The goal is to find, among 12 films with (010) faces, a crystal whose surface energy is 2.956 J/m² to within 0.070 J/m². The surface energy was computed with rigid-ion Morse in LAMMPS, candidate by candidate.

From earlier calculations we already know the mean nearest-neighbour distance of every candidate:

```
candidate       crystal structure    film  mean nearest-neighbour distance (Å)
Mg5ZnO6(010)                 Cmmm  19.0 Å                                 2.11
SrZnO2(010)                  Pnma   5.0 Å                                 2.06
SrCa3O4(010)                 C2/m   5.2 Å                                 2.38
ZrGeO4(010)                P2_1/m   5.6 Å                                 1.85
Mg3Zn2O5(010)                Immm   8.5 Å                                 2.10
Al2O3(010)                   Pbcn   4.8 Å                                 1.76
Mg2SiO4(010)                 Pbam   8.8 Å                                 1.84
Li2ZnGeO4(010)               C2/m   5.8 Å                                 1.85
Mg4ZnO5(010)                 Immm   6.3 Å                                 2.10
Mg2ZnO3(010)                 Immm   6.3 Å                                 2.10
Mg2SnO4(010)                 Pbam  14.7 Å                                 1.99
GeSnO4(010)                P2_1/c   7.0 Å                                 1.83
```

Earlier results for films with (010) faces show that a larger mean nearest-neighbour distance mostly goes with a lower surface energy, so that's a useful guide for picking the next candidate.

First up: Mg2SnO4(010), with a surface energy of 1.222 J/m². Since the result is below the target, I picked a crystal with a smaller mean nearest-neighbour distance, Al2O3(010) with 1.76 Å, and got 3.035 J/m². Drawing a straight line through the previous two points, the target should be near a mean nearest-neighbour distance of 1.77 Å. The nearest remaining candidate is GeSnO4(010), at 1.83 Å, which gives 2.081 J/m². After three runs, I have to report that the search came up empty. The results and the search rule both point to a mean nearest-neighbour distance somewhere between 1.76 Å and 1.83 Å, and there's no untried candidate in that interval. Al2O3(010)'s value of 3.035 J/m² was the nearest we got.